Out of 10 crystals of space group P4_2/mnm, the aim was to find one with a band gap of 3.580 eV, allowing 0.100 eV. Candidates were calculated one after another with HSE06@PBE in GPAW. All crystal structures had been relaxed beforehand with PBE. The known mean atomic mass of each candidate is given below.

```
candidate  mean atomic mass (u)
MgO                          20
SnO2                         50
SiO2                         20
MgNb2O6                      34
ZnSe                         72
BeSe                         44
GeO2                         35
In3Ru                       111
Al2TeO6                      31
Ta2ZnO6                      58
```

Among crystals of space group P4_2/mnm, earlier results showed that the band gap was mostly smaller where the mean atomic mass was higher. The search followed this trend.

A first run was made for GeO2, giving 2.962 eV.

The value lay below the target, so the search moved to a lower mean atomic mass. For MgO, with 20 u, the calculation gave 4.935 eV.

A straight line through the last two results put the target at a mean atomic mass of about 30 u. Of the remaining candidates, Al2TeO6 came nearest, at 31 u, and gave 3.583 eV.

The result was within the tolerance of the target, which identified this crystal as the one sought.